Which strain along [110] under uniaxial stress gives CaTiO3 (I4/mcm) the wanted transverse strain

At what strain along [110] under uniaxial stress does the transverse strain of CaTiO3 (I4/mcm) reach −0.12 %, within 0.03 %? Calculations with SOGGA11 in VASP 6.6.1 answer the question. Runs were possible at a fixed set of values, namely -1.5, -0.75, +0.75 and +1.5 %.

At −1.5 %, the first calculation yields 0.27 %. A known effect guides the next step: a crystal that is stretched in one direction usually shrinks across it. The value so far is too high. So the search moves to −0.75 %. That run gives 0.13 %. A linear estimate from the last two runs puts the target near +0.59 %. We run at +0.75 %, the nearest setting. The result is −0.13 %. It lies within the tolerance of the target. No further run is needed.